**MgSe (rock salt): finding the right strain along [111] under uniaxial stress for a target band gap**

So for MgSe (rock salt), we're looking for the strain along [111] under uniaxial stress where the band gap comes out at 3.940 eV, within 0.020 eV. The runs are GLLB-SC, done in GPAW. The geometries here were relaxed with r2SCAN first. These calculations used them as they were. We can't pick any setting we like. We can run at -3, -2, -1 and 0 %, and only there.

First run: −1 %. Result: 3.828 eV.

We're below the target. Which way to move? One run can't say. So we try −2 %, and get 3.711 eV.

The straight line through the last two results reaches the target near 0.0 %. So next is 0 %, the closest we have. That gives 3.942 eV.

So the answer is 0 %, with 3.942 eV. We needed three runs to get there.